**Tuning the density of TaVCr3N5 (Cm) through the strain along [010] under uniaxial stress**

Which strain along [010] under uniaxial stress puts the density of TaVCr3N5 (Cm) at 8.62 g/cm³, allowing 0.01 g/cm³ either way? Runs with SCAN in VASP provide the answer. The calculations could be run only at 0, +1.2, +2.4 and +3.6 %.

We start at 0 %. The result is 8.75 g/cm³. So far the value is too high. Physics tells us that stretching a crystal usually lowers its density. That points the search toward +2.4 %. The run there gives 8.62 g/cm³. This meets the target closely enough, and the search ends.